At what share of Ge replaced by Sn does the volume per atom of SiGe3O8 (C2/m) reach 9.0 Å³, within 0.1 Å³? We answer this with PBEsol calculations in VASP. Runs are limited to 0, 33.3, 66.7 and 100 %, and no intermediate settings are available.

We begin at 33.3 %, which gives 9.7 Å³. This is too high, and a single run does not show which way to go, so a second run is made at 100 %. It gives 11.0 Å³.

This step went in the wrong direction. A run at 0 %, on the other side, gives 9.0 Å³. With this, the target of 9.0 Å³ is met within the tolerance, and the search stops here.